We search 10 chlorine-doped crystals for one with a substitution energy of 8.7 eV, give or take 0.1 eV, running HSE06 in the unnamed code for one candidate at a time. Earlier calculations give the distance to the site's neighbours for each candidate, listed in the table below.

| candidate | crystal structure | defect | mean distance to neighbours (Å) |
|---|---|---|---|
| Mg2GaCuSe4 | I-42m | Cl-doped, cell of 40 atoms | 2.722 |
| ZrTe | WC type | Cl-doped, cell of 36 atoms | 2.859 |
| MgCu2SiSe4 | Pmn2_1 | Cl-doped, cell of 32 atoms | 2.600 |
| AlN | wurtzite | Cl-doped, cell of 72 atoms | 2.386 |
| Ti5Se4 | I4/m | Cl-doped, cell of 27 atoms | 2.565 |
| NbS | NiAs type | Cl-doped, cell of 36 atoms | 2.674 |
| PdTe | NiAs type | Cl-doped, cell of 32 atoms | 2.884 |
| InP | rock salt | Cl-doped, cell of 32 atoms | 2.886 |
| CdHg2Se2S | Cmc2_1 | Cl-doped, cell of 36 atoms | 2.909 |
| CdGeP2 | I-42d | Cl-doped, cell of 32 atoms | 2.777 |

Earlier results for chlorine-doped crystals show that those with a larger distance to the site's neighbours mostly have a lower substitution energy. This guides the choice of candidates.

Starting candidate Cl-doped MgCu2SiSe4. Result: 0.8 eV. Too low. We pick Cl-doped AlN with a smaller distance to the site's neighbours of 2.386 Å and obtain 8.7 eV. This crystal is the one the search looks for, so it stops here.